**Locating a required minimum optical phonon frequency among crystals that contain silicon**

The question is which of 11 crystals that contain silicon has a minimum optical phonon frequency of 77 cm⁻¹, within 8 cm⁻¹. The minimum optical phonon frequency is calculated for one candidate at a time with PET-OMat-S+D3(BJ) in UPET. The following table gives, for each candidate, the bulk modulus taken from earlier calculations.

| candidate | bulk modulus (GPa) |
|---|---|
| Hf3Si3N8 (R3) | 154.2 |
| HfSiC2 (R3m) | 167.3 |
| Ti3Si3N8 (P-6) | 176.8 |
| Si3Ge3N8 (C2) | 224.0 |
| Si2AsP (Cm) | 34.5 |
| SiS2 (CdI2 type) | 51.2 |
| Zr3Si3N8 (R-3m) | 219.2 |
| Si5CN8 (I-4) | 273.6 |
| SiGeSn2 (R3m) | 51.0 |
| Cs3La3Si2Cl4 (Cc) | 20.4 |
| SiGeO4 (Cmmm) | 249.4 |

In earlier results for crystals that contain silicon, the minimum optical phonon frequencies and bulk moduli mostly rise together: a higher bulk modulus goes with a higher minimum optical phonon frequency. The search draws on this.

1. The first crystal taken up is Si5CN8, and its minimum optical phonon frequency is found to be 286 cm⁻¹.
2. This is above the target, so a crystal with a lower bulk modulus is taken next. The choice is Si2AsP, whose bulk modulus is 34.5 GPa, and it gives 80 cm⁻¹.

This satisfies the tolerance, so the crystal is the one sought. The search required two runs in total.